Setting the volume per atom of HfTiNb2O8 (Pm) through the choice of strain along [100] under uniaxial stress

We look for the strain along [100] under uniaxial stress that brings the volume per atom of HfTiNb2O8 (Pm) to 11.470 Å³, to within 0.005 Å³, with PBEsol calculations run in VASP. No setting other than -2.4, -1.2, 0, +1.2 and +2.4 % can be run.

At 0 %, the first result is 11.531 Å³. So far the result is too high, and stretching a crystal usually gives it more volume. The search therefore moves to -2.4 % and obtains 11.467 Å³.

That meets the target 11.470 Å³ within the tolerance. Search complete after two runs. By interpolation, the setting for exactly 11.470 Å³ is about -2.29 %.